The share of Sc replaced by Y at which ScN (rock salt) reaches a target bulk modulus

This entry records a search for the share of Sc replaced by Y that brings the bulk modulus of ScN (rock salt) to 172.1 GPa, with a tolerance of 2.0 GPa. Each run uses PBEsol in VASP. Results can only be obtained for 0, 25, 50, 75 and 100 %.

At 25 %, the first calculation gives 197.5 GPa. Too high, but with only one point the direction is unclear. A second run at 0 % gives 214.2 GPa. The change was in the wrong direction. At 50 %, on the opposite side, the result is 186.2 GPa. On a linear estimate from the two latest runs, the target lies near 75 %. The nearest setting is 75 %, giving 177.7 GPa. A linear estimate from the last two runs puts the target at roughly 91 %. The closest setting available is 100 %, and it gives 170.9 GPa. That is close enough to the target of 172.1 GPa, and the search stops after five runs.

The table below gives every run, in chronological order.

```
share replaced (%)  bulk modulus (GPa)
25                               197.5
0                                214.2
50                               186.2
75                               177.7
100                              170.9
```